**Finding the share of Au replaced by Pt that gives LuZrAu4 (C2/m) a chosen density of states near the Fermi level**

At which share of Au replaced by Pt does the density of states near the Fermi level of LuZrAu4 (C2/m) reach 0.348 states/eV per atom, to within 0.001 states/eV per atom? Calculations with PBEsol in VASP are used to find out. Before these calculations, the structures were relaxed with PBE. Calculations can be run only at the following settings: 0, 25, 50, 75 and 100 %.

At 75 %, the starting point, the result is 0.472 states/eV per atom. That is too high, and one run does not show which way to go, so a second run is made at 25 %. It gives 0.348 states/eV per atom. Since this is close enough to 0.348 states/eV per atom, the search ends at this point.